Films that contain magnesium: finding a crystal by its surface energy

Task: pick out, from 12 films that contain magnesium, one with a surface energy of 0.356 J/m² (within 0.040 J/m²). The surface energy comes from PBEsol runs in Quantum ESPRESSO, one crystal per run.

We start from known values. Earlier calculations give the mean nearest-neighbour distance listed here for each candidate.

| candidate | crystal structure | film | mean nearest-neighbour distance (Å) |
|---|---|---|---|
| MgO(10-10) | wurtzite | 11.4 Å | 1.93 |
| MgTiBi2O6(11-20) | R-3 | 11.3 Å | 2.01 |
| Mg2SeS(11-20) | R-3m | 3.8 Å | 2.42 |
| MgTiO3(11-20) | R-3 | 7.6 Å | 1.88 |
| Mg3Br4F2(100) | I4/mmm | 7.7 Å | 2.26 |
| MgCd4Se5(100) | I-4m2 | 8.6 Å | 2.57 |
| Ba2MgSO6(110) | Fm-3m | 5.5 Å | 1.92 |
| Mg4CdO5(010) | Immm | 8.7 Å | 2.12 |
| Mg2ZnO3(10-10) | P-3m1 | 5.2 Å | 1.96 |
| Mg2AsI(11-20) | P3m1 | 6.2 Å | 2.63 |
| MgSiN2(11-20) | R3m | 4.6 Å | 1.76 |
| Mg3P2(111) | Pn-3m | 10.4 Å | 2.53 |

For films that contain magnesium, earlier results link mean nearest-neighbour distance and surface energy. Where the mean nearest-neighbour distance is larger, the surface energy is mostly lower. That steers the search.

We begin with Mg2SeS(11-20). It gives 0.651 J/m². A larger mean nearest-neighbour distance should bring the value down. So we try MgCd4Se5(100), at 2.57 Å. The result is 0.363 J/m². That matches 0.356 J/m². The search ends after two runs.